### On locating a prescribed Young's modulus among crystals that contain yttrium

Among 14 crystals that contain yttrium, a crystal is sought whose Young's modulus is 118.92 GPa, to within 9.00 GPa. For this purpose the Young's modulus is calculated candidate by candidate with PET-OMat-S using UPET.

Earlier calculations provide the volume per atom for every candidate. These values are collected in the following table.

```
candidate            structure  volume per atom (Å³)
Y2MgSiS6                 P-6m2                 23.05
Y3Al4N7                   C2/m                 11.57
YGaAu                 P6_3/mmc                 21.11
Y4AlInN6                  P3m1                 16.65
YVPb2O6                   Amm2                 16.21
YAl2GaN4                    Cm                 12.77
Y2Se2S                   P-6m2                 30.09
Y2Al4GaInN8               C2/m                 10.76
YHg                  CsCl type                 25.85
YVO3          cubic perovskite                 11.77
YRh                  CsCl type                 20.21
YSc8AlGa2N12              C2/m                 11.33
ErYCdHg                  F-43m                 25.73
LaY3Al8                   C2/m                 20.91
```

Earlier results for crystals that contain yttrium show that those with a larger volume per atom mostly have a lower Young's modulus. This is used to guide the choice of candidates.

The first candidate is Y2Al4GaInN8, for which a Young's modulus of 273.51 GPa is obtained. A crystal with a larger volume per atom is needed because the last value is too high. The choice falls on YGaAu (volume per atom 21.11 Å³), which gives 106.25 GPa. A straight line through the last two points meets the target at a volume per atom of about 20.33 Å³. The candidate nearest to this among those left is YRh (20.21 Å³), which gives 115.08 GPa. The result lies within the tolerance of the target, so this is the crystal that was looked for, and the search is concluded after three runs.